Which of 11 crystals of three elements comes to a density of 7.401 g/cm³, within 0.200 g/cm³, was determined through successive optB88-vdW calculations in VASP, one candidate per run. The candidates are listed below together with their known mean atomic masses.

```
candidate         structure  mean atomic mass (u)
TiSnS4                P-6m2                    49
MgZnS2               P4/mmm                    38
MgBi2O6                C2/m                    60
LiGaTe2               P-4m2                    83
TiNbMo2             Heusler                    83
TiVSi4                 F222                    35
LiRh2As             Heusler                    72
Ti7NbC4                 R3m                    40
KMnF3      cubic perovskite                    30
ZrTi2N3              I4/mmm                    38
SnSeS                P6_3mc                    77
```

In earlier results for crystals of three elements, the mean atomic mass and the density mostly rise together, and this relation guided which candidate came next.

A calculation for LiRh2As, the first candidate, yields 9.088 g/cm³. Too high a value calls for a lower mean atomic mass, so TiSnS4, with 49 u, follows and gives 3.871 g/cm³. From the last two results, a linear estimate points to a mean atomic mass of about 65 u. Among the crystals not yet calculated, MgBi2O6 lies nearest, at 60 u, and gives 7.091 g/cm³. The search ended without a match. Taken together, the results and the rule that guided the search place the sought crystal at a mean atomic mass between 60 u and 72 u, yet none of the remaining candidates falls within that interval. The closest value obtained was that of MgBi2O6, at 7.091 g/cm³.